Using PBEsol in VASP 6.6.1, we search for the biaxial strain in the (0001) plane at which the strain normal to the plane of ScInN2 (P3m1) equals -1.1 % within 0.2 %. The settings you can choose from are -1.5, -0.75, +0.75 and +1.5 %, and nothing in between can be run.

Our first run is at -0.75 %. The result is 1.0 %.

At this point the result is too high, and a crystal that is stretched in a plane usually gets thinner across it. The search therefore continues with +0.75 %, which yields -1.1 %.

That is close enough to the target of -1.1 %, and we stop after two runs.